Using LDA in GPAW 26.7.0, we search for the biaxial strain in the (0001) plane at which the minimum direct gap of BN (P6_3/mmc) equals 3.443 eV, give or take 0.020 eV. Calculations are available only at -2, -1, 0, +1 and +2 %, so the answer has to be one of these settings.

A first calculation at -2 % yields 3.584 eV. Starting from the end of the range gave a value that was too high. That leaves settings on one side only. With 0 % the result is 3.429 eV. We have thus reached 3.443 eV within the tolerance, and the search finishes here. If we interpolate between the runs, we find that precisely 3.443 eV corresponds to about -0.18 %.